**Search over biaxial strain in the (0001) plane for a given minimum direct gap of GaAlN2 (R-3m)**

The aim is to find the biaxial strain in the (0001) plane at which the minimum direct gap of GaAlN2 (R-3m) reaches 3.117 eV, within 0.030 eV. This is determined from PW91 calculations in FLEUR. Geometries come from a prior relaxation with PBEsol. No runs can be made at settings other than -2, -1, 0, +1 and +2 %.

The first run, at 0 %, gives 2.844 eV.

The result lies below the target. With only one run the trend is unknown, so −2 % is tried next and gives 3.111 eV. The result lies close enough to the target of 3.117 eV, so no further run is needed.